## On the biaxial strain in the (001) plane at which C (diamond) attains a prescribed volume per atom

At what biaxial strain in the (001) plane does the volume per atom of C (diamond) come to 5.71 Å³, within a tolerance of 0.02 Å³? This is settled by calculations at the PBEsol level in VASP. Calculations are, however, available only at -1.6, -0.8, 0, +0.8 and +1.6 %, so the answer must be drawn from these settings alone.

Starting at -0.8 %, one obtains 5.55 Å³. It is known that stretching a crystal usually gives it more volume. As the result obtained so far is too low, the search moves accordingly to +0.8 %, where the value is 5.70 Å³. The search ends at +0.8 %, which gives 5.70 Å³ and thus meets the target of 5.71 Å³. It required two runs.